Exercise: search 9 crystals that contain nickel for a mean nearest-neighbour distance of 2.60 Å. The tolerance is 0.01 Å. We calculate one candidate at a time with PET-OMat-S in UPET.

We already have the mean atomic mass for each crystal. It is shown in the table.

<table>
<tr><th>candidate</th><th>structure</th><th>mean atomic mass (u)</th></tr>
<tr><td>NiCu4Ag2Pt</td><td>P4/mmm</td><td>90.5</td></tr>
<tr><td>Fe3NiSbAs7</td><td>Pm</td><td>72.7</td></tr>
<tr><td>Fe2Ni2PdPt3</td><td>Pmm2</td><td>115.1</td></tr>
<tr><td>Co2NiCu4Pt</td><td>P4mm</td><td>78.2</td></tr>
<tr><td>Pr2Ni2I</td><td>P6_3/mmc</td><td>105.2</td></tr>
<tr><td>YNi2Ge2</td><td>I4/mmm</td><td>70.3</td></tr>
<tr><td>CoNiRuSi6</td><td>I4mm</td><td>43.0</td></tr>
<tr><td>Li3Ni3CuO8</td><td>R-3m</td><td>25.9</td></tr>
<tr><td>Ti4NiPt3Si4</td><td>P-43m</td><td>79.0</td></tr>
</table>

Earlier results give us a guide for crystals that contain nickel. The mean atomic mass and the mean nearest-neighbour distance mostly rise together in them. So a higher mean atomic mass points to a larger mean nearest-neighbour distance. The search begins with Ti4NiPt3Si4, which gives 2.47 Å. This is too low. So we choose a crystal with a higher mean atomic mass: Pr2Ni2I, with 105.2 u. It gives 2.84 Å. A linear estimate from the last two results suggests a mean atomic mass of about 88.2 u. Among those left, NiCu4Ag2Pt is nearest, at 90.5 u. Its result is 2.59 Å. The tolerance is met. We have found the crystal after three runs.